I want to find which of 11 point defects in crystals that contain niobium has a change in volume per atom of 1.83 %, within 0.10 %. I calculate the change in volume per atom one candidate at a time with rev-vdW-DF2 in VASP.

I list the distance to the site's neighbours of each candidate here, as known from earlier calculations.

| candidate | crystal structure | defect | mean distance to neighbours (Å) |
|---|---|---|---|
| NbMnBr6 | P-31m | 16.7% S | 2.337 |
| NbWMo2S8 | Pmm2 | As-doped, cell of 24 atoms | 2.624 |
| NbMo3Se8 | P-6m2 | S-doped, cell of 36 atoms | 2.420 |
| NbVSe2S2 | P3m1 | Br-doped, cell of 24 atoms | 2.732 |
| NbMoTe2Se2 | P-6m2 | Fe-doped, cell of 24 atoms | 2.491 |
| NbW3Se8 | Pmm2 | 6.25% P | 2.425 |
| NbSbI | P-6m2 | 25% Te | 2.762 |
| NbMoTe4 | P-6m2 | Al-doped, cell of 24 atoms | 2.803 |
| NbW2MoS8 | Pmm2 | Ta-doped, cell of 24 atoms | 2.453 |
| NbMo3Se4S4 | Pm | 25% Sb | 2.916 |
| NbWSe3S | P3m1 | 4.17% As | 2.559 |

Earlier results for point defects in crystals that contain niobium show that those with a larger distance to the site's neighbours mostly have a larger change in volume per atom. I use this to guide the choice.

1. I start with Ta-doped NbW2MoS8, which gives 1.18 %.
2. That is too low, so I take a crystal with a larger distance to the site's neighbours: NbWSe3S with 4.17% As, with 2.559 Å. It gives −0.21 %.
3. Against the rule of thumb, NbWSe3S with 4.17% As takes the value further from the target. So the distance to the site's neighbours is not the only factor, and the search continues. To bring the value up I go to a larger distance to the site's neighbours: NbSbI with 25% Te at 2.762 Å gives 0.43 %.
4. The result is too low. Next is NbMo3Se4S4 with 25% Sb, whose distance to the site's neighbours is larger at 2.916 Å, and it gives 3.27 %.
5. Drawing a straight line through the two most recent results, the target corresponds to a distance to the site's neighbours of roughly 2.838 Å. Of the candidates left, Al-doped NbMoTe4 (2.803 Å) is nearest, and its result is 1.81 %.

Al-doped NbMoTe4 meets the target with 1.81 %, after five runs.